# Which of the crystals of space group P6_3mc has the wanted elastic constant C11?

Among 15 crystals of space group P6_3mc, we want one whose elastic constant C11 is 240 GPa, within 10 GPa. The elastic constant C11 comes from PET-OMat-S+D3(BJ) calculations in UPET, one crystal at a time.

The table below shows the mean nearest-neighbour distance for each candidate. These values come from earlier calculations.

```
candidate  mean nearest-neighbour distance (Å)
InSe                                     2.663
GaInSe2                                  2.576
Ga2InP3                                  2.389
TaInC2                                   2.056
TiSiC2                                   1.915
GaSe                                     2.465
AlSe                                     2.456
ZrSiC2                                   1.975
MoTeSe                                   2.595
ZnPbTe2                                  2.757
Al3As2P                                  2.407
Ga2TeSe                                  2.515
SiSnC2                                   1.950
In3As2P                                  2.600
In2SbI                                   2.923
```

We use a trend from earlier results. In crystals of space group P6_3mc, a larger mean nearest-neighbour distance usually comes with a lower elastic constant C11. First we calculate ZnPbTe2. Its elastic constant C11 is 53 GPa. The value is below the target. So the next crystal should have a smaller mean nearest-neighbour distance. TaInC2 has 2.056 Å, and it gives 241 GPa. This matches the target of 240 GPa. The search ends here.